The question was what biaxial strain in the (010) plane brings the mean nearest-neighbour distance of GaAl3N4 (Pm) to 1.904 Å, give or take 0.002 Å. I searched for the answer with PBEsol in the unnamed code. Runs are possible only at -2, -1, 0, +1 and +2 %.

The first calculation was at 0 %. It came out at 1.897 Å. The last result was too low, and since stretching a crystal usually moves its atoms apart, +2 % was the sensible next setting. That run gave 1.912 Å. From a linear estimate based on the last two results, the target should lie near +0.9 %. I ran the closest available setting, +1 %, and got 1.905 Å. That falls within the tolerance, so I did not need further runs. It took three runs in all.